To find the biaxial strain in the (100) plane at which Sn5Te2Se2S (Imm2) had a density of 6.02 g/cm³, within 0.02 g/cm³, a series of PBEsol calculations was run in VASP. Runs could be performed only at 0, +1, +2 and +3 %.

At 0 %, the first run gave 6.23 g/cm³. The result up to this point had been too high. As stretching a crystal usually lowers its density, +1 % lay on the side that should correct this, and it gave 6.16 g/cm³.

Drawing a straight line through the last two results placed the target near +3.0 %. The closest setting available was +3 %, and it gave 5.98 g/cm³. The results at +1 % and +3 % bracketed the target, and a run at +2 %, between them, gave 6.07 g/cm³. The target of 6.02 g/cm³ lay between the results for +2 % and +3 %, which were neighbouring settings, but neither result was within the tolerance. The closer of the two was +3 %, with 5.98 g/cm³. A straight line between the two results reached the target at about +2.6 %.

All runs described above are listed below in the order in which they were carried out.

```
strain (%),density (g/cm³)
0,6.23
1,6.16
3,5.98
2,6.07
```